Search over share of Se replaced by Te for a target volume per atom of ZnSe (zinc blende)

The target was a volume per atom of 22.467 Å³, within 0.300 Å³, for ZnSe (zinc blende), to be reached by choosing the share of Se replaced by Te. The calculations were done with PBEsol in VASP 6.6.1. The calculations could be set up only at the following settings: 0, 25, 50, 75 and 100 %.

The starting point was 100 %, where the value came out as 27.931 Å³.

Because the first run had already used an extreme setting and its value was too high, the search could only move in one direction. The next run used 50 %, which gave 25.115 Å³.

A straight line through the last two runs reached the target at about 3 %. The nearest available setting was 0 %, which gave 22.402 Å³.

This met the target within the tolerance. In all, three runs were made.